# Finding the strain along [001] under uniaxial stress at which HfO2 (Pca2_1) reaches a set density

The task is to find the strain along [001] under uniaxial stress at which HfO2 (Pca2_1) has a density of 10.671 g/cm³, to within 0.007 g/cm³. I use PET-OMat-S+D3(BJ) in UPET for the runs. Only the following settings can be used for a run: -2.25, -1.5, -0.75 and 0 %.

I start at 0 %, which gives 10.530 g/cm³. The value so far is too low. Since stretching a crystal usually lowers its density, I moved to -0.75 %, which gave 10.576 g/cm³. From the last two runs, a linear estimate gives roughly -2.30 %. I use -2.25 %, as close as the settings allow, and get 10.668 g/cm³. This result is close enough to the target of 10.671 g/cm³, and I end the search after three runs.